**Looking through crystals that contain magnesium for a given band gap**

I used PW91 in GPAW to find which of 8 crystals that contain magnesium reaches a band gap of 0.495 eV. The tolerance was 0.090 eV, and each run covered one candidate.

From earlier calculations we have the formation energy for each candidate:

```
candidate  structure  formation energy (eV/atom)
Mg4TeSeS2       P3m1                       -1.26
MgCd         WC type                       -0.08
MgO        rock salt                       -2.76
Mg3ZnSe4       P-6m2                       -1.06
Mg3ZnO4        P-6m2                       -2.39
Mg6AsP3         R-3m                       -0.53
SrMgS2          R-3m                       -1.78
BaMgS2          R-3m                       -1.68
```

I went by a trend seen in earlier results for crystals that contain magnesium. Those with a higher formation energy mostly have a smaller band gap.

The first candidate is Mg4TeSeS2. Its band gap comes out as 1.434 eV.

The result is above the target. I moved to a crystal with a higher formation energy, Mg6AsP3 with -0.53 eV/atom. It comes out at 0.589 eV.

The value is too high. Next came MgCd, with a higher formation energy of -0.08 eV/atom. That gives 0.000 eV.

The short answer is that the search found nothing. In total it took three runs. Based on what we computed and on the search rule, the formation energy we need lies between -0.53 eV/atom and -0.08 eV/atom. I went through the candidates we had not tried yet. None of them has a formation energy in that range. The best we got was 0.589 eV, for Mg6AsP3.